We look for a crystal with an effective electron mass of 0.51 mₑ, within 0.04 mₑ. There are 11 crystals of space group R3m that contain nitrogen to choose from. Each candidate is calculated on its own, with PBEsol in SIESTA. The table below shows the band gap for each candidate. These values come from earlier calculations.

```
candidate  band gap (eV)
SrCaNCl            2.123
NaCNO              4.418
YSc2Ga2N5          0.775
LaN3O6             2.119
YSc2In2N5          1.180
Sc4In3N7           0.756
GaBN2              2.781
ZrGe2N4            0.880
InBN2              0.864
ScBN2              2.492
AlGa3InN5          0.791
```

Earlier results for crystals of space group R3m that contain nitrogen show a pattern. Those with a larger band gap mostly have a larger effective electron mass. This guides our choice.

1. The search begins with ZrGe2N4, which gives 0.14 mₑ.
2. Too low. We move to a larger band gap and choose YSc2In2N5, whose band gap is 1.180 eV. The result is 0.53 mₑ.

This matches the target of 0.51 mₑ. The search ends here.